For TiSi (Pnma), the share of Si replaced by Sb is to be found at which the density of states near the Fermi level equals 0.522 states/eV per atom to within 0.006 states/eV per atom. The question is answered by calculations with PBEsol, using Quantum ESPRESSO. No settings other than 0, 6.25, 12.5 and 25 % were considered in the calculations.

The search is started at 12.5 %, where 0.457 states/eV per atom is obtained. The result lies below the target. To find the direction, a second run is performed at 6.25 %, which yields 0.420 states/eV per atom.

A linear estimate through the last two results gives about 23.5 %. The closest available setting, 25 %, is used next and yields 0.525 states/eV per atom. The target 0.522 states/eV per atom is thereby reached within the tolerance, and no further runs were made.